**Finding the pressure that gives Ga2SeS2 (P-3m1) a target density**

At which pressure does the density of Ga2SeS2 (P-3m1) come to 4.23 g/cm³, within 0.01 g/cm³? To answer this, PBE+D3(BJ) calculations are run in the unnamed plane-wave code at several settings. The set of settings for which runs can be carried out is fixed to 0, 0.5, 1, 1.5 and 2 GPa.

The first run, at 0 GPa, gives 4.17 g/cm³.
The next setting follows from the fact that pressure raises the density. Since the value so far is too low, the run is made at 0.5 GPa, and the result is 4.23 g/cm³.
This result is within the tolerance, so the search ends here.